# Searching among crystals of space group P-4m2 for a crystal with a prescribed volume per atom

The aim of this numerical experiment is to find, among 12 crystals of space group P-4m2, one whose volume per atom is 12.17 Å³ within 0.80 Å³. The volume per atom is calculated with MACE-MPA-0+D3(BJ) in MACE, one candidate at a time.

For every candidate the mean atomic mass is known in advance, and it is given in the table below.

| candidate | mean atomic mass (u) |
|---|---|
| Ti2Co2SbAs | 68.4 |
| Hf4Ti2SiGeO16 | 48.6 |
| MgZnSe2 | 61.9 |
| Al2SbP | 51.7 |
| MgZnS2 | 38.5 |
| GaAlP2 | 39.7 |
| Cd2TeS | 96.1 |
| MgZnO2 | 30.4 |
| InAlSb2 | 96.3 |
| CdZnS2 | 60.5 |
| MgZnTe2 | 86.2 |
| B2AsN | 27.6 |

In earlier results for crystals of space group P-4m2, those with a higher mean atomic mass have mostly shown a larger volume per atom too, and the selection of candidates relies on this.

The search starts with MgZnS2, whose volume per atom is calculated to be 20.89 Å³.

Because the last result is too high, we move to B2AsN, whose mean atomic mass of 27.6 u is lower. The calculation yields 9.49 Å³.

By a straight line through the last two results, the target lies near a mean atomic mass of 30.2 u. MgZnO2 comes closest among the rest (30.4 u) and gives 11.96 Å³.

The crystal therefore matches the target within the tolerance and is the one the search was looking for.